# Finding the pressure that gives Mg2Ge (antifluorite) the wanted shortest interatomic distance

For Mg2Ge (antifluorite), the shortest interatomic distance should come to 2.709 Å, within 0.008 Å, and the task is to find the pressure that does this. Calculations are made with r2SCAN in the unnamed code. Runs are possible only at the following settings: -2, -1, 0, 0.3, 0.7, 1.5, 3, 5, 7.5 and 10 GPa.

First run: at 0 GPa, the value is 2.757 Å.

So far the result is too high. It is known that pressure usually brings the atoms closer together. That points to 0.7 GPa as the next setting, and it gives 2.746 Å.

A straight line through the last two runs reaches the target at about 3.05 GPa. The nearest available setting is 3 GPa, which gives 2.713 Å.

The target of 2.709 Å is now met within the tolerance, so the search ends after three runs.